Which strain along the line at right angles to a shortest lattice vector under uniaxial stress brings Bi2Te2Se (single layer) to the wanted band gap

To find the strain along the line at right angles to a shortest lattice vector under uniaxial stress at which the band gap of Bi2Te2Se (single layer) comes to 1.403 eV (within 0.005 eV), I did a series of HSE06@PBE calculations with GPAW 26.7.0. These calculations start from structures that had already been relaxed with PBE. For the setting itself, the options are limited to -2, 0, +1 and +2 %.

At 0 %, the first result was 1.484 eV. The value was above the target, so I added a run at −2 % to see the direction. That gave 1.496 eV. That went the wrong way, so I tried +1 %, on the other side. It gave 1.451 eV. Since the last step moved toward the target without reaching it, I continued to +2 % and got 1.404 eV. Since that falls inside the tolerance, no further runs were needed. In total it took four runs.